Locating a desired ionisation energy among films that contain carbon

We sought, among 10 films that contain carbon, one with an ionisation energy of 4.904 eV, within 0.080 eV. The ionisation energy was calculated for one candidate at a time, using r2SCAN+rVV10 in VASP. All calculations were performed on structures relaxed beforehand with r2SCAN.

As a starting point, the following table gives the band gap of each candidate from earlier calculations.

```
candidate       crystal structure    film  band gap (eV)
LiHC2O2(010)                  P-1   9.4 Å          3.425
Na2PdC2(11-20)              P-3m1   8.9 Å          0.816
KCSN(010)                    Pbcm  16.4 Å          4.583
MgCd2C3N6(010)               C2/m  15.5 Å          2.568
NaCNO(11-20)                  R3m   8.6 Å          5.041
Si2GeSnC2(010)                 Cm   6.9 Å          0.353
SiC(100)                     Pmma   9.0 Å          0.316
Al2CO(11-20)                P-6m2   5.2 Å          2.133
SiGe2C(11-20)                P3m1   3.5 Å          0.190
TaC(110)              zinc blende   6.8 Å          0.285
```

Guided by earlier results for films that contain carbon, candidates were chosen on the basis that a larger band gap mostly goes with a higher ionisation energy among them.

1. For SiGe2C(11-20), the first candidate, the calculated ionisation energy is 4.593 eV.
2. Next, Si2GeSnC2(010) was chosen for its larger band gap of 0.353 eV, since the previous value was too low. It yields 4.936 eV.

No other candidates were needed, because this crystal meets the target of 4.904 eV within the tolerance.